Goal: among 11 crystals that contain barium, find one with a mean nearest-neighbour distance of 3.523 Å (tolerance 0.040 Å). Each candidate is calculated separately in SIESTA at the vdW-DF-C09 level.

Listed below is the mean atomic mass of every candidate, known in advance.

```
candidate   structure  mean atomic mass (u)
BaMnIrAs2       I-4m2                   107
Ba2ZrRuO6      P4/mmm                    56
Ba3Al2In2        Immm                    99
BaAl2SnO6      P4/mmm                    41
BaSnO2         P4/nmm                    72
BaZrAl4Si4       P2/m                    45
BaNi2P2        I4/mmm                    63
Ba2HfPbO6      P4/mmm                    76
BaTiO3           Amm2                    47
BaZrAl2O6      P4/mmm                    38
Ba4Bi3          I-43d                   168
```

Choice of candidate uses a trend from earlier results: among crystals that contain barium, those with a higher mean atomic mass mostly have a larger mean nearest-neighbour distance. Run 1 is BaAl2SnO6. Result: 2.026 Å. To bring the value up, Ba4Bi3 is chosen (mean atomic mass 168 u, higher). Result: 3.519 Å. This crystal fits the target, and the search ends after two runs.